## Finding the share of Al replaced by Ga that gives Al3InO6 (R3) a target lattice parameter a

The target here is a lattice parameter a of 5.034 Å for Al3InO6 (R3), accepted within 0.008 Å. Runs at different values of the share of Al replaced by Ga are calculated with PBEsol in the unnamed code until one meets it. The set of settings for which runs can be carried out is fixed to 0, 33.3, 66.7 and 100 %.

At 0 %, the first calculation gives 4.963 Å. Because the first run was made at an extreme setting and came out too low, every remaining choice lies on one side of it. The workflow therefore moves to 33.3 %, and this run returns 5.031 Å. The search is complete after two runs, because this value is within the tolerance.